We want the strain along [010] under uniaxial stress at which HfTiNb2N4 (P2/m) has a volume per atom of 10.826 Å³, to within 0.007 Å³. The runs below use PET-OMat-S in UPET. Only the settings -2, -1, 0, +1 and +2 % can be used here, so any value in between has to be judged from these runs.

Run 1 is at +2 % and yields 10.928 Å³. The current value is too high, and stretching a crystal usually gives it more volume. This points to 0 % as the next setting. The run gives 10.868 Å³. From a linear estimate through the last two points, the target should be reached at roughly −1.4 %. Running at the nearest setting, −1 %, gives 10.839 Å³. We moved toward the target but did not reach it, so we continue to −2 %. The result is 10.805 Å³. The target of 10.826 Å³ is bracketed by −2 % and −1 %, two neighbouring settings, and no available setting hits it within the tolerance. We report −1 % as the closest, at 10.839 Å³. Drawing a straight line between the two results gives a crossing at about −1.4 %.